## Finding the biaxial strain in the (0001) plane that gives HfFe2 (P6_3/mmc) a target net spin moment per atom

The net spin moment per atom of HfFe2 (P6_3/mmc) depends on the biaxial strain in the (0001) plane, and the task is to find the setting at which it equals 0.995 μB within 0.004 μB. All calculations use PBEsol in VASP 6.6.1. Runs can be carried out only at -2, -1, 0, +1 and +2 %, so the answer has to be found among these settings.

The first calculation, at -1 %, gives 0.941 μB.

This is too low, and a single run does not show which way the setting should move, so a second run is made at 0 %. It gives 0.967 μB.

By a linear estimate from the two most recent runs, the target lies at about +1.1 %. The calculation at the nearest available setting, +1 %, gives 0.984 μB.

The last two runs define a straight line that crosses the target at about +1.6 %. Of the available settings, +2 % is closest, and it yields 0.994 μB.

This is close enough to the target to end the search, which took four runs in total.